At which biaxial strain in the (001) plane does the mean nearest-neighbour distance of Si5SnC6 (Cm) come to 1.904 Å, within 0.002 Å? We run MACE-MPA-0 calculations in MACE to find out. We restrict the search to -3.6, -2.4, -1.2 and 0 %, since the setup allows runs at these settings only.

The first run, at 0 %, gives 1.915 Å. The current value is too high, and stretching a crystal usually moves its atoms apart. The next run therefore uses −2.4 % and returns 1.899 Å.

Drawing a straight line through the last two results, we expect the target at about −1.7 %. The closest setting we can use is −1.2 %, which gives 1.907 Å. The results for the neighbouring settings −2.4 % and −1.2 % straddle 1.904 Å, and neither is close enough. The search settles on −1.2 %, the closer of the two, with 1.907 Å. A linear fit between them reaches the target at about −1.7 %.